Screening of crystals that contain zinc with respect to minimum direct gap

A crystal with a minimum direct gap of 1.52 eV, within 0.05 eV, was searched for among 10 crystals that contain zinc. To this end, the minimum direct gap was computed with Quantum ESPRESSO 7.5, using PBE+D3(BJ), for one candidate at a time. All calculations were performed on geometries previously relaxed with PBE.

The mean atomic mass of each candidate, which is already known, is listed in the following table.

| candidate | structure | mean atomic mass (u) |
|---|---|---|
| ZnCdTe2 | R3m | 108 |
| MgZnO2 | P3m1 | 30 |
| Zn2CdS3 | P3m1 | 57 |
| MgZnCd2S4 | Pmmm | 55 |
| MgZnSe2 | P3m1 | 62 |
| Mg2Zn2SeS3 | P3m1 | 44 |
| Zn2SeS | P6_3mc | 60 |
| ZnS | NiAs type | 49 |
| Zn2CdTe3 | P3m1 | 104 |
| ZnBeS2 | P3m1 | 35 |

Earlier results for crystals that contain zinc show that those with a higher mean atomic mass mostly have a smaller minimum direct gap. This trend was used to guide the choice of candidates. A value of 1.75 eV was obtained for the first candidate, MgZnO2. Since the value exceeded the target, ZnBeS2, with a higher mean atomic mass of 35 u, was calculated next, yielding 3.10 eV. The result for ZnBeS2 moved away from the target, contrary to the rule of thumb, which indicates that the mean atomic mass is not the only factor. The search was nevertheless continued. As the value was too high, ZnCdTe2 was taken next because of its higher mean atomic mass of 108 u. A value of 0.62 eV was obtained. Since the value fell short of the target, MgZnSe2, with a lower mean atomic mass of 62 u, was calculated next, yielding 1.55 eV. Since this result lies within the tolerance, the search was concluded with this crystal.